### Pressure and the volume per atom of Fe3Co3Ni2 (Pmmm)

The task is to find the pressure that brings the volume per atom of Fe3Co3Ni2 (Pmmm) to 11.224 Å³. A deviation of up to 0.020 Å³ is accepted. We use MEAM in LAMMPS. The available settings are 0, 2, 4 and 6 GPa. No others can be used.

At 6 GPa, the first run yields 11.018 Å³. The current result is too low. Because pressure lowers the volume per atom, the search turned to 2 GPa, which gave 11.215 Å³. This meets the target of 11.224 Å³ within the tolerance. The search ends after two runs.